Among 13 crystals of space group Cm that contain nitrogen, one with a band gap of 1.8 eV (tolerance 0.1 eV) is sought. The band gap is calculated candidate by candidate using r2SCAN+rVV10 in VASP 6.6.1. The geometries come from an earlier relaxation with PBE.

The mean atomic mass of each candidate is already known and is listed below.

| candidate | mean atomic mass (u) |
|---|---|
| TaWCN | 97.70 |
| ScAl4InN6 | 29.31 |
| Sc2AlGaN4 | 30.33 |
| YScAl8In2N12 | 31.14 |
| ScAlInN3 | 38.13 |
| Ga2InN3 | 49.38 |
| HfWN | 125.45 |
| AlW3Mo2N6 | 71.20 |
| WMoN2 | 76.95 |
| AlBN2 | 16.45 |
| Al3Ga2InN6 | 34.94 |
| In3SbAsN | 92.52 |
| Nb5VN3 | 61.94 |

Earlier results for crystals of space group Cm that contain nitrogen show that those with a higher mean atomic mass mostly have a smaller band gap, which guides the choice of candidate. Ga2InN3 is tried first and gives 0.9 eV. This is too low, so a crystal with a lower mean atomic mass is tried next: ScAl4InN6, whose mean atomic mass is 29.31 u. It gives 3.2 eV. The last two results, joined by a straight line, reach the target at a mean atomic mass of approximately 41.53 u. The next candidate is therefore ScAlInN3 (38.13 u), giving 2.1 eV. The search ended without a match. Going by the results so far and the rule that guided the search, the wanted crystal should have a mean atomic mass between 38.13 u and 49.38 u, but none of the untried candidates falls within that range. The closest result was that of ScAlInN3, at 2.1 eV.